Which of 12 films with (10-11) faces has a density of states near the Fermi level of 0.48 states/eV per atom, within 0.03 states/eV per atom? The density of states near the Fermi level is calculated for one candidate at a time with PBEsol in GPAW. The following values of mean nearest-neighbour distance come from earlier calculations on the candidates.

\begin{tabular}{lrrr}
\hline
candidate & crystal structure & film & mean nearest-neighbour distance (Å) \\
\hline
HfCu2P2(10-11) & P-3m1 & 8.6 Å & 2.3255 \\
LaCu2(10-11) & P6/mmm & 10.5 Å & 2.6076 \\
Nb2WMo2(10-11) & R-3m & 11.3 Å & 2.6743 \\
Y(10-11) & hcp & 8.2 Å & 3.3956 \\
Y2C(10-11) & R-3m & 12.2 Å & 2.3851 \\
Li3Ga2(10-11) & R-3m & 10.9 Å & 2.6626 \\
Al(10-11) & hcp & 10.9 Å & 2.8282 \\
GeP3(10-11) & R-3m & 15.4 Å & 2.2856 \\
MnAl2B6(10-11) & – & 12 Å, Mn at the surface & 1.8976 \\
ZrAl2B6(10-11) & – & 12 Å, Zr at the surface & 1.9089 \\
PtTe(10-11) & R-3m & 13.5 Å & 2.5672 \\
AlB2(10-11) & P6/mmm & 10.2 Å & 1.8975 \\
\hline
\end{tabular}

For films with (10-11) faces, earlier results suggest that the mean nearest-neighbour distance and the density of states near the Fermi level mostly rise together. Candidates with a larger mean nearest-neighbour distance are therefore expected to have a higher density of states near the Fermi level.

Li3Ga2(10-11) is calculated first, and its density of states near the Fermi level is 0.27 states/eV per atom.

Since the value is too low, the next crystal should have a larger mean nearest-neighbour distance. The choice is Al(10-11), at 2.8282 Å, and it yields 0.48 states/eV per atom.

The deviation is within the tolerance. The crystal sought has therefore been found after two runs.